For TiMoSi4 (Amm2) I wanted the biaxial strain in the (100) plane at which the mean nearest-neighbour distance reaches 2.4827 Å, within 0.0008 Å. I searched for it with SevenNet-l3i5 calculations in SevenNet. The available settings are -2.4, -1.2, 0, +1.2 and +2.4 %. No runs are possible between or beyond these values.

I started at -2.4 %, which gave 2.4937 Å. My first run used a setting at one end of the available range, and its value was already too high. That left only the settings on one side, so I ran -1.2 % next, which gave 2.4871 Å. Drawing a straight line through the last two results, I expected the target near -0.4 %. The closest setting I could use was 0 %, which gave 2.4824 Å. Since this lies within the tolerance, no further runs were needed. The search took three runs in total.